Screening crystals of space group I4/mmm that contain carbon for a target mean nearest-neighbour distance

We search 12 crystals of space group I4/mmm that contain carbon for a mean nearest-neighbour distance of 2.2062 Å, within 0.0300 Å, running PBE in VASP 6.6.1 on a single candidate at each step. We already know the mean atomic mass of each candidate. The values follow.

| candidate | mean atomic mass (u) |
|---|---|
| GdNi2B2C | 51 |
| ZrHf2CN2 | 81 |
| Nb4SiCN2 | 55 |
| Hf4P4C | 94 |
| ZrHf4C5 | 87 |
| Ta4VC5 | 83 |
| Cd4CI4 | 108 |
| CaC2 | 21 |
| Ag2BC2 | 50 |
| V2WC3 | 54 |
| ScCr5Sn2C2 | 57 |
| Zr3HfC4 | 63 |

The choice follows a trend in earlier results for crystals of space group I4/mmm that contain carbon: where the mean atomic mass is higher, the mean nearest-neighbour distance is mostly larger as well. First, we calculate ZrHf2CN2 and obtain 2.2792 Å. This is too high, so the next candidate has a lower mean atomic mass: Zr3HfC4, at 63 u. It gives 2.3420 Å. Contrary to the rule of thumb, Zr3HfC4 lands further from the target, which shows that the mean atomic mass is not the only factor. We continue. To bring the result down toward the target, we choose a lower mean atomic mass: GdNi2B2C with 51 u, giving 1.8683 Å. The last two results suggest, by a linear estimate, a mean atomic mass of about 60 u, so the next candidate is ScCr5Sn2C2 (57 u). Its result is 2.1953 Å. With this result, the crystal matches the target, and the search finishes.